Screening crystals that contain titanium by formation energy

Among 13 crystals that contain titanium, which one has a formation energy of -0.46 eV/atom (within 0.10 eV/atom)? We compute candidates singly with LDA in CP2K 2026.2. For each candidate, the table gives the mean nearest-neighbour distance known from earlier calculations.

| candidate | mean nearest-neighbour distance (Å) |
|---|---|
| TiBrO (Pmmn) | 2.166 |
| Ti2As3P2Br3 (Cm) | 2.357 |
| TiSn3Te3SeS4 (Cm) | 2.576 |
| Mg2TiSnO6 (R3) | 1.952 |
| TiMoS4 (Pm) | 2.379 |
| Sc3Ti2N3O4 (I-4m2) | 1.954 |
| TiSe2 (P4_2/nmc) | 2.527 |
| PbTiO3 (Amm2) | 1.964 |
| Zr2TiO6 (P-3m1) | 2.089 |
| TiSn3TeSe3S4 (R3m) | 2.539 |
| LaTiO3 (cubic perovskite) | 2.100 |
| TiO2 (P4_2/mnm) | 1.928 |
| TiO2 (P6_222) | 1.792 |

Earlier results on crystals that contain titanium guide the search. In that group, crystals whose mean nearest-neighbour distance is larger mostly have a higher formation energy.

Zr2TiO6 comes first. Its formation energy is -3.58 eV/atom. Too low, so we turn to a larger mean nearest-neighbour distance and pick TiSn3Te3SeS4 (2.576 Å). The result is -0.49 eV/atom. With this the target -0.46 eV/atom is reached, and this crystal is our answer. The search uses two runs.